Determination of the pressure at which ZrTi2VSi4 (Pmmm) attains a prescribed mean nearest-neighbour distance

The following question is considered: at which pressure is a mean nearest-neighbour distance of 2.5051 Å obtained for ZrTi2VSi4 (Pmmm), within 0.0030 Å? It is answered by calculations with PBEsol in VASP 6.6.1. The settings open to calculation are restricted to 0, 5, 10 and 20 GPa.

The first run, at 0 GPa, gives 2.5715 Å. The value obtained so far is too high. Since pressure usually brings the atoms closer together, the next run is made at 5 GPa, which gives 2.5524 Å. If the last two runs are joined by a straight line, the target is reached at about 17.4 GPa. The nearest setting that can be used is 20 GPa, where the value is 2.5063 Å. Since this falls within the tolerance, the search is complete, three runs having been made.